The aim is to find the pressure at which the mean nearest-neighbour distance of Si3Ge (P3m1) reaches 2.392 Å, within 0.001 Å. Calculations with revPBE in VASP are used to answer this. At settings other than 0, 0.5, 1 and 2 GPa, no runs could be done.

Starting at 0 GPa gives a value of 2.396 Å. Up to this point the value was too high. It is known that pressure usually brings the atoms closer together, so the search moved to 1 GPa and obtained 2.387 Å. A straight line through the last two runs reaches the target at about 0.44 GPa. The nearest available setting is 0.5 GPa, which gives 2.392 Å. The difference from the target is within the tolerance, and the search was complete after three runs.